A screen of crystals that contain calcium for a chosen effective electron mass

The task is to find, among 13 crystals that contain calcium, a crystal with an effective electron mass of 0.27 mₑ within 0.03 mₑ. We calculate one candidate after another with GLLB-SC, using GPAW. For the geometry, we rely on a prior relaxation with PBEsol.

The following table shows the band gap of the candidates, which earlier calculations provide.

```
candidate             structure  band gap (eV)
CaSb2O6                   P-31m           5.59
CaSe                  rock salt           3.97
Ca3AsPO8                    R3m           7.48
CsCaBr3        cubic perovskite           8.20
CaZrAl2O6                   R32           6.51
CaZn2P2                   P-3m1           1.59
Ca3SbN                    Pm-3m           1.64
CaZn3S4                    P3m1           3.56
CaPbCl4                    R-3m           6.79
Ca3Ga3Ge2SnH3                R3           0.99
CaZnTeSe                   P3m1           2.51
CaZn2SeS2                  Imm2           3.63
CaO                   rock salt           7.29
```

Among crystals that contain calcium, a larger band gap mostly goes with a larger effective electron mass, according to earlier results. This guides which candidate I pick next.

Our first calculation treats CaZnTeSe and gives an effective electron mass of 0.15 mₑ.

With the result below the target, we turn to a larger band gap. The candidate CaZn3S4 has a band gap of 3.56 eV and gives 0.23 mₑ.

The last two results suggest, by a straight line, a band gap of about 4.08 eV for the target. Among the candidates left, CaSe (3.97 eV) is nearest, and its result is 0.40 mₑ.

With the result above the target, we turn to a smaller band gap. The candidate CaZn2SeS2 has a band gap of 3.63 eV and gives 0.27 mₑ.

That is close enough to 0.27 mₑ, and the search ends with this crystal.